Among 12 crystals that contain indium, one is sought whose volume per atom is 26.6 Å³, within 0.7 Å³. Each candidate is calculated in turn, using MACE-MPA-0 in MACE 0.3.16. The following table gives the mean atomic mass of every candidate. This property is known in advance.

```
candidate           mean atomic mass (u)
Al3In2Sb4As (Imm2)                 87.25
Ga2InSbN2 (Imm2)                   67.34
ScIn3N4 (P3m1)                     55.68
AlGaIn4N6 (Cm)                     53.34
Al2In2As3P (Amm2)                  67.42
InAgSe2 (I-42d)                    95.16
Sc3GaIn2N6 (R3)                    43.19
InB5Sb4P2 (P3m1)                   59.82
AlGa5In2As8 (Cm)                   75.29
ZnIn2SnO6 (P-6m2)                  50.97
Al2Ga2InSb5 (R3m)                  91.70
In7As3P4 (R3m)                     82.31
```

Among crystals that contain indium, the mean atomic mass and the volume per atom mostly rise together. So a higher mean atomic mass points to a larger volume per atom. This guides the next choice.

First, ZnIn2SnO6 is calculated. The result is 13.2 Å³. This is too low. So the next candidate should have a higher mean atomic mass. It is In7As3P4, with a mean atomic mass of 82.31 u. It gives 27.9 Å³. By a linear estimate, the target needs a mean atomic mass of about 79.54 u. Among the remaining crystals, AlGa5In2As8 is closest (75.29 u). It gives 25.1 Å³. The search ended without a match. From the results so far and the search rule, the wanted crystal should have a mean atomic mass between 75.29 u and 82.31 u. None of the untried candidates lies in that range. The closest result was that of In7As3P4, with 27.9 Å³.